**Strain along [001] under uniaxial stress as a means to set the volume per atom of HfSiO4 (Cmmm)**

Using VASP with PBE, we search for the strain along [001] under uniaxial stress that brings the volume per atom of HfSiO4 (Cmmm) to 10.289 Å³ within 0.006 Å³. The accessible settings are restricted to -1.5, -0.75, 0, +0.75 and +1.5 %.

Starting at 0 % gives 10.354 Å³. The current value is too high, and stretching a crystal usually gives it more volume. The search therefore moves to -0.75 %, with 10.322 Å³. A linear estimate from the last two runs points to about -1.52 %. We run the nearest setting, -1.5 %, and obtain 10.289 Å³. This satisfies the tolerance, and the search is complete after three runs.